At which strain along [001] under uniaxial stress does the transverse strain of NbInTe2O2 (P2_1) reach 0.41 %, within 0.04 %? We answer this with PBEsol calculations in VASP 6.6.1. Only the settings -2, -1, +1 and +2 % can be used.

First run: +1 %, giving -0.18 %. So far the value is too low. We know that a crystal that is stretched in one direction usually shrinks across it. The search therefore moves to -2 % and obtains 0.43 %. This lies within the tolerance. The search stops here, after two runs.